The task is to pick, from 11 sheets that contain tellurium, a crystal with an effective electron mass of 0.44 mₑ within 0.03 mₑ. We calculate the effective electron mass with PBE+D3(BJ) in GPAW, one candidate at a time.

We begin from the band gap of each candidate, known from earlier calculations and shown in the table below.

```
candidate              form  band gap (eV)
Al2TeSe        single layer          1.563
VReTeS3        single layer          0.880
BiTeCl             2 layers          1.064
Mo2TeS3        single layer          1.485
ScBiSb2Te6         2 layers          0.366
BiAsTeSe2          2 layers          0.524
AlGaIn2Te2Se2  single layer          1.225
Ga2Sb4Te3Se6   single layer          0.682
CdMoTeO6       single layer          3.228
In2TeSe            3 layers          0.545
GaTeCl         single layer          2.314
```

For sheets that contain tellurium, a larger band gap mostly goes with a larger effective electron mass, as earlier results show. We use this to choose among the candidates.

For ScBiSb2Te6, the first candidate, the result is 0.27 mₑ.

Since the result is too low, we move to VReTeS3, whose band gap of 0.880 eV is larger. Its result is 0.57 mₑ.

From a linear estimate based on the last two candidates, a band gap of about 0.657 eV should meet the target. The nearest remaining crystal is Ga2Sb4Te3Se6, with 0.682 eV, and its result is 0.42 mₑ.

This crystal is the one we were looking for, found after three runs.